Goal: pick, from 15 crystals that contain arsenic, a crystal with an effective hole mass of 0.071 mₑ within 0.010 mₑ. The effective hole mass comes from TPSS runs in VASP, one candidate at a time.

Earlier calculations supply the minimum direct gap for every candidate. The table collects these values.

| candidate | minimum direct gap (eV) |
|---|---|
| Al3As2P (P3m1) | 2.4 |
| GaAs (zinc blende) | 0.4 |
| Al2SbAs (P-4m2) | 0.8 |
| Al4As3P (Pm) | 1.8 |
| Al4SbAs3 (P-43m) | 0.8 |
| AlGa2As2P (I-4m2) | 1.4 |
| AlGa2SbAs2 (I-4m2) | 0.4 |
| BAs (zinc blende) | 3.3 |
| Al2Ga3As5 (I-4m2) | 1.0 |
| Al2SbAs (R3m) | 0.6 |
| Al3AsP2 (Imm2) | 1.6 |
| MgSiAs2 (Pna2_1) | 1.7 |
| CsRbAgAsCl6 (F-43m) | 2.4 |
| AlInAs2 (R3m) | 0.6 |
| CaSiAs2 (I-42d) | 1.4 |

Among crystals that contain arsenic, those with a larger minimum direct gap mostly have a larger effective hole mass, according to earlier results. We use this to choose the next candidate.

First, CsRbAgAsCl6 yields 0.419 mₑ. Too high. The next choice is GaAs, with a smaller minimum direct gap of 0.4 eV, and it returns 0.067 mₑ. This crystal satisfies the target of 0.071 mₑ within the tolerance, and the search closes after two runs.